Among 16 films that contain cobalt, which one has a density of states near the Fermi level of 0.41 states/eV per atom to within 0.04 states/eV per atom? We calculate the density of states near the Fermi level with PBEsol in Quantum ESPRESSO 7.5, taking one candidate at a time. Earlier calculations provide the mean nearest-neighbour distance of every candidate. These values are collected in the following table.

```
candidate         crystal structure                     film  mean nearest-neighbour distance (Å)
Co2NiSi6(100)                I4/mmm                    3.8 Å                               2.2758
CoNiPt2(110)                   Pmmm                    6.4 Å                               2.5696
Co6Pd(100)                     C2/m                    7.8 Å                               2.3554
Ta2Co9W(0001)                  R-3m                    6.1 Å                               2.4663
CoCuAg(001)                       –  11 Å, Ag at the surface                               2.4493
Co2PtIr(100)                  I-4m2                    5.5 Å                               2.5305
MnCo(110)                 CsCl type                    9.9 Å                               2.3770
FeCoMoB4(001)                     –  12 Å, Fe at the surface                               1.9316
FeCo(010)                      Cmmm                   10.0 Å                               2.3873
LaCoAgGe2(100)                I-4m2                    6.3 Å                               2.5360
TiCoO3(0001)                    R-3                    4.6 Å                               1.8453
Ti3Co2NiSi3(110)               Amm2                    6.9 Å                               2.2965
CoRh2Si2(0001)                    –  10 Å, Co at the surface                               2.3537
Ti2AlCo4Ag(100)                Cmmm                    9.1 Å                               2.4390
AlCoNiRu(110)                 F-43m                    6.1 Å                               2.4340
Co4AsP3(001)                      –  11 Å, As at the surface                               2.1867
```

Among films that contain cobalt, a larger mean nearest-neighbour distance mostly goes with a higher density of states near the Fermi level, as earlier results show. This tells us which candidates to try first. For MnCo(110), the first candidate, the calculation yields 1.19 states/eV per atom. The result lies above the target, and we therefore turn to a crystal with a smaller mean nearest-neighbour distance: FeCoMoB4(001), whose mean nearest-neighbour distance is 1.9316 Å. It gives 0.35 states/eV per atom. The result lies below the target, and we therefore turn to a crystal with a larger mean nearest-neighbour distance: Co2NiSi6(100), whose mean nearest-neighbour distance is 2.2758 Å. It gives 0.47 states/eV per atom. The linear estimate from the last two results is a mean nearest-neighbour distance of about 2.1037 Å. Among the remaining crystals, Co4AsP3(001), with 2.1867 Å, is nearest, and its value is 0.44 states/eV per atom. This crystal therefore meets the target of 0.41 states/eV per atom within the tolerance, and the search ends after four runs.